To find the biaxial strain in the (010) plane at which the volume per atom of ZnPdO2 (Pmna) comes to 12.602 Å³ (within 0.006 Å³), I ran MACE-MPA-0 calculations in MACE. Runs were only possible at -2, -1, 0, +1 and +2 %, so the answer is limited to those points.

A first run at 0 % yields 12.554 Å³. Here the physics helps: stretching a crystal usually gives it more volume. With the current value too low, the search moves to +1 %, giving 12.582 Å³.

Linearly, the last two runs point to about +1.7 %. I used +2 %, the nearest setting, and got 12.602 Å³. That matches 12.602 Å³ within tolerance, so the search is done.